Search over share of Te replaced by S for a wanted lattice parameter a of Ga2TeSe (single layer)

The share of Te replaced by S at which the lattice parameter a of Ga2TeSe (single layer) reaches 3.799 Å, within 0.010 Å, was determined by calculations with PBE in VASP. No runs can be made at settings other than 0, 33.3, 66.7 and 100 %.

The first run, at 33.3 %, gave 3.886 Å. Too high a value was obtained, and one run does not show which way to go. A second run at 0 % gave 3.980 Å. The last two runs, joined by a straight line, reach the target at about 64 %. The run at 66.7 %, the nearest available setting, gave 3.798 Å. That meets the target: at 66.7 %, a value of 3.798 Å was obtained, after three runs in total.